This section describes a search over 13 crystals that contain niobium. The target is a Young's modulus of 310.7 GPa, with a tolerance of 20.0 GPa, and each Young's modulus is computed with PBEsol in the unnamed code, one candidate at a time.

For each candidate, the volume per atom from earlier calculations is listed here.

<table>
<tr><th>candidate</th><th>structure</th><th>volume per atom (Å³)</th></tr>
<tr><td>Zr2TiNbN4</td><td>P4/mmm</td><td>10.9</td></tr>
<tr><td>HfNbC2</td><td>I4_1/amd</td><td>11.6</td></tr>
<tr><td>Nb3CN</td><td>R3m</td><td>12.5</td></tr>
<tr><td>TiTaNb2N4</td><td>P4mm</td><td>10.2</td></tr>
<tr><td>ZrNbF6</td><td>Fm-3m</td><td>17.7</td></tr>
<tr><td>Ba2NbInO6</td><td>P4/mmm</td><td>14.2</td></tr>
<tr><td>NbVN2</td><td>P-6</td><td>9.5</td></tr>
<tr><td>Nb2VWO8</td><td>Cmm2</td><td>11.1</td></tr>
<tr><td>HfNbSi</td><td>P3m1</td><td>18.5</td></tr>
<tr><td>TaNb2CN2</td><td>P-6m2</td><td>10.8</td></tr>
<tr><td>Nb2Cr2CN</td><td>P4mm</td><td>11.1</td></tr>
<tr><td>TiTaNb2C4</td><td>I-4m2</td><td>10.7</td></tr>
<tr><td>Rb2KTa2NbO9</td><td>P3m1</td><td>13.0</td></tr>
</table>

In crystals that contain niobium, as earlier results show, the Young's modulus mostly decreases as the volume per atom becomes larger. This served as our guide in the search.

We start with HfNbSi, which gives 113.5 GPa.

Too low, so we move to a smaller volume per atom. The candidate Ba2NbInO6 has 14.2 Å³ and gives 210.1 GPa.

The next candidate is chosen with a straight line through the last two results, which meets the target at a volume per atom of about 9.7 Å³. This is closest to NbVN2 (9.5 Å³), which gives 574.4 GPa.

A straight-line estimate through the latest two results gives a volume per atom of about 12.9 Å³. Of the candidates not yet calculated, Rb2KTa2NbO9 lies nearest, at 13.0 Å³, and yields 111.5 GPa.

A linear estimate from the last two results gives a volume per atom of about 11.5 Å³. The closest remaining candidate is HfNbC2, at 11.6 Å³. It gives 506.3 GPa.

The next candidate is chosen with a straight line through the last two results, which meets the target at a volume per atom of about 12.3 Å³. This is closest to Nb3CN (12.5 Å³), which gives 307.7 GPa.

This is the crystal we were looking for, so the search ends here.